The share of C replaced by Ge is sought at which C (diamond) has a mean nearest-neighbour distance of 2.300 Å, with a tolerance of 0.050 Å. Calculations with PET-OMAD-S in UPET decide the question. The set of permitted settings is restricted to 0, 25, 62.5, 87.5 and 100 %.

The search begins at 0 %, where the value obtained is 1.539 Å. With 62.5 %, the next run gives 2.080 Å. This setting was chosen because the first run, made at the outermost available setting, gave a value below the target, which leaves settings on one side only. Assuming a straight line through the last two results, the target lies near 88 %. The run is made at the closest available setting, 87.5 %, and gives 2.214 Å. The change was in the correct direction but too small. Continuing to 100 % gives 2.456 Å. Settings 87.5 % and 100 % are adjacent, and the target 2.300 Å falls between their results. Neither lies within the tolerance. Closest setting: 87.5 %, with 2.214 Å. Estimated setting for the target, by linear interpolation: about 92 %.